## ScAlO3 (Pnma): setting the band gap through the choice of strain along [001] under uniaxial stress

I searched for the strain along [001] under uniaxial stress that gives ScAlO3 (Pnma) a band gap of 4.702 eV, accepting a deviation of 0.020 eV. All runs used PBEsol with VASP. Calculations can only be run at the following settings: -3, -1.5, 0, +1.5 and +3 %.

At 0 %, the calculation gives 4.629 eV.
That is too low, and a single run does not show which way to go, so the next run was at −3 %. It gave 4.779 eV.
Drawing a straight line through the two most recent points puts the target near −1.5 %, so the next run is at −1.5 %, the closest setting available, and it yields 4.708 eV.
The result is within the tolerance, which ends the search after three runs.